### Tuning the lattice parameter c of K2Na2I2O (I4/mmm) by share of I replaced by Cl

At which share of I replaced by Cl does the lattice parameter c of K2Na2I2O (I4/mmm) come to 14.494 Å, within 0.070 Å? Calculations with MACE-MPA-0 in MACE 0.3.16 answer this. Runs are available only at the following settings: 0, 25, 50, 75 and 100 %.

The first run, at 100 %, gives 14.158 Å. A first run at the edge of the range gave too low a value. There is nothing further out to try, so the search moves inward to 75 %, which yields 14.496 Å. That is within the tolerance, so the search ends here.